The target is a mean nearest-neighbour distance of 2.0525 Å for Sr2ZrTiO6 (Amm2), to within 0.0005 Å. The setting varied is pressure, and each run uses PBEsol in VASP 6.6.1. Runs exist for 0, 2, 4, 6 and 8 GPa only.

The search begins at 2 GPa, with a result of 2.0602 Å. So far the result is too high, and pressure usually brings the atoms closer together. The search therefore moves to 4 GPa, which gives 2.0578 Å. Drawing a straight line through the two latest results puts the target near 8.4 GPa. At 8 GPa, the nearest setting, the result is 2.0525 Å. Here the result is close enough to 2.0525 Å to fall within the tolerance, which ends the search.